The strain along [001] under uniaxial stress is sought at which the volume per atom of Nb3Sb (Pm-3n) comes to 18.92 Å³ (tolerance 0.01 Å³). Method: PET-OMat-S in UPET 0.3.1. The calculations can be run at -1.6, -0.8, 0, +0.8 and +1.6 % and at no other setting.

The run at 0 % comes out at 18.81 Å³. Value too low. Since stretching a crystal usually gives it more volume, next: +1.6 %, giving 18.92 Å³. This matches 18.92 Å³ within the tolerance. The search ends after two runs.